### Biaxial strain in the (001) plane required for a target in-plane stress of MgGa4CdO8 (F-43m)

The biaxial strain in the (001) plane is sought at which MgGa4CdO8 (F-43m) has an in-plane stress of -3.3 GPa within 0.3 GPa. Each run is a PBE calculation in VASP. Runs can be performed at -2, -1, +1 and +2 % and at no other setting.

At -1 %, the first result is -1.7 GPa.

With the value too high and given that more stretching needs more tensile stress, the next run uses -2 %. It gives -3.5 GPa.

The target -3.3 GPa is met within the tolerance, which ends the search after two runs.